## Finding the pressure at which ZrHfSiO6 (P2) reaches a target volume per atom

Target: a volume per atom of 20.550 Å³ (tolerance 0.020 Å³) for ZrHfSiO6 (P2), to be reached by adjusting the pressure. Method PBEsol, code VASP 6.6.1. Only the settings 0, 0.5, 1, 1.5 and 2 GPa are available for runs.

The first run, at 0 GPa, gives 20.681 Å³. The result so far is too high, and pressure lowers the volume per atom. This points to 0.5 GPa. Result: 20.558 Å³. This matches the target within tolerance. Two runs in total.